The question was which of these 14 crystals that contain manganese reaches a degree of spin polarisation near the Fermi level of 92 %, give or take 2 %. I worked through them one by one with RPBE in SIESTA. All structures had been relaxed with PBE first, and I used them as they were.

These are the candidates, each with its known mean atomic mass:

```
candidate      structure  mean atomic mass (u)
Mn3CdTe4           P-3m1                    98
MnFeCo2Ni4          Pmm2                    58
MnFe7N2           P4/mmm                    47
La2Mn2N3Cl3        P-6m2                    54
LaMnSi2             Cmcm                    63
MnZnPd2             Pmmm                    83
Mn2In2N3Cl3        P-6m2                    49
MnFeNi6           P4/mmm                    58
CaMnSi            P4/nmm                    41
MnPt3         Cu3Au type                   160
MnCrO3               R-3                    31
ZrMn2        cubic Laves                    67
MnSi               P2_13                    42
Sc2Mn2N3Cl3        P-6m2                    35
```

The choice was guided by earlier results on crystals that contain manganese: those with a higher mean atomic mass mostly have a lower degree of spin polarisation near the Fermi level.

1. For ZrMn2, my first calculation, I got 46 %.
2. Too low. Next I took MnCrO3, whose mean atomic mass is lower (31 u), and got 92 %.

So this one fits, and I did not need to look further.